The aim is to find the share of Br replaced by Cl at which MgZnBr4 (single layer) has an electron affinity of 3.512 eV, to within 0.020 eV. The runs use PBEsol in GPAW 26.7.0. The choice is limited to 0, 12.5, 75 and 100 %. Settings in between can't be run.

At 0 %, the result is 3.563 eV. Too high on the first run, at the edge of the range. Only one direction is left to search. With 75 %, the result is 3.332 eV. A linear estimate from the last two points puts the target near 17 %. We run the closest available setting, 12.5 %, and get 3.503 eV. That matches 3.512 eV within the tolerance, so no more runs are needed.

Below is a summary of the runs, in the sequence they were carried out.

```
share replaced (%),electron affinity (eV)
0,3.563
75,3.332
12.5,3.503
```